Find the biaxial strain in the (001) plane for which the mean nearest-neighbour distance of B3AsN2 (I-4m2) is 1.693 Å, to within 0.002 Å. The mean nearest-neighbour distance comes from PET-MAD-S 1.6 calculations in UPET. The available settings are -1.6, -0.8, 0, +0.8 and +1.6 %. There are no runs at any other setting.

We start at 0 %. That gives 1.686 Å. The value so far is too low. Since stretching a crystal usually moves its atoms apart, the next setting to try is +1.6 %, on the side that this points to. It gives 1.702 Å. On a straight line through the last two results, the target sits at about +0.70 %. At +0.8 %, the nearest setting, we get 1.694 Å. That meets the target of 1.693 Å within the tolerance, which ends the search.